The aim is to locate the pressure for which Cu2AgSb (F-43m) has a density of 9.498 g/cm³, accurate to 0.020 g/cm³, and SIESTA calculations at the PBEsol level serve this purpose. Only the settings 0, 2, 4 and 6 GPa are accessible to the calculations, which restricts the comparison to these points.

Starting at 0 GPa, one obtains 9.070 g/cm³. The result so far was too low, and since pressure raises the density, the next run used 2 GPa, which gave 9.235 g/cm³. A straight line through the last two runs reaches the target at about 5.2 GPa, and the nearest available setting, 6 GPa, gives 9.508 g/cm³. As this result falls within the tolerance around the target of 9.498 g/cm³, the search stopped at this point.